Adjustment of biaxial strain in the (001) plane to set the volume per atom of Ni4SiGe3 (Pm)

For Ni4SiGe3 (Pm), the biaxial strain in the (001) plane is adjusted until the calculated volume per atom lies within 0.020 Å³ of 13.595 Å³. All runs use PBE in the unnamed plane-wave code. The set of permitted settings is restricted to 0, +1, +2 and +3 %.

The search begins at 0 %, where the value obtained is 13.355 Å³. The current result is too low, and stretching a crystal usually gives it more volume. The search therefore moves to +2 %. Result: 13.591 Å³. With this result the target of 13.595 Å³ is reached within the tolerance, and the search stops.